We are looking among 14 crystals of space group P2_1/c for one with a band gap of 4.43 eV, give or take 0.20 eV. Each candidate is calculated separately with LDA in the unnamed plane-wave code. For all candidates the mean atomic mass is known in advance:

| candidate | mean atomic mass (u) |
|---|---|
| TiO2 | 27 |
| SnBr4 | 88 |
| BHO2 | 11 |
| BH3 | 3 |
| Se | 79 |
| As2O3 | 40 |
| TlAsS2 | 86 |
| ScOF | 27 |
| NbON | 41 |
| H6C2SO | 8 |
| VF4 | 25 |
| LiNbO3 | 30 |
| WO3 | 58 |
| PdCl2 | 59 |

Among crystals of space group P2_1/c, a higher mean atomic mass has mostly gone with a smaller band gap in earlier results. That guides which candidate we try.

The first calculation, for VF4, gives a band gap of 0.13 eV. Since that is too low, we choose BH3, with a lower mean atomic mass of 3 u, and obtain 4.54 eV. The search ends with BH3 at 4.54 eV, after two runs.